**Finding a crystal with a given in-plane Young's modulus among single layers**

For 13 single layers, the aim was to find one with an in-plane Young's modulus of 61.2 N/m, within 5.0 N/m. The in-plane Young's modulus was obtained one candidate at a time, with LDA in VASP.

For each candidate the mean nearest-neighbour distance was known beforehand from earlier calculations, as shown in the following table.

```
candidate,mean nearest-neighbour distance (Å)
HfO2,2.072
HfS2,2.511
WO2,2.028
PtO2,2.016
AsTeCl,2.694
MgI2,2.879
ZrHfBr2N2,2.352
HfSe2,2.636
GaTe,2.519
GaInTe2,2.651
CaSnI2F2,2.647
NbTeSe,2.636
GeSb2Te3S,2.845
```

For single layers, a larger mean nearest-neighbour distance has been found in earlier results to go mostly with a lower in-plane Young's modulus. The choice was guided by this.

First, AsTeCl was calculated, with a result of 45.0 N/m.

Too low a result was obtained, and the next candidate, HfSe2, was picked for its smaller mean nearest-neighbour distance of 2.636 Å. Its result is 71.5 N/m.

A straight line through the last two results puts the target at a mean nearest-neighbour distance of about 2.659 Å. Of the candidates left, GaInTe2 comes nearest (2.651 Å), and it gave 51.8 N/m.

Too low, so the search moved to a smaller mean nearest-neighbour distance, choosing CaSnI2F2 at 2.647 Å. It gave 58.4 N/m.

This lies within the tolerance, and the search was stopped after four runs, with this crystal as the result.